## Setting biaxial strain in its plane so that PtSnSe4 (single layer) has the wanted mean nearest-neighbour distance

Target: a mean nearest-neighbour distance of 2.5897 Å for PtSnSe4 (single layer), with a tolerance of 0.0010 Å. The setting to vary is the biaxial strain in its plane, and the calculations use PBE in CP2K 2026.2. The settings available for the runs are -1.2, 0, +1.2 and +2.4 %, and no others.

The first run, at 0 %, gives 2.5803 Å. The current value is too low. From physics, stretching a crystal usually moves its atoms apart. That points us to +1.2 %, and the run gives 2.5894 Å. That is within the tolerance, and the search ends after two runs.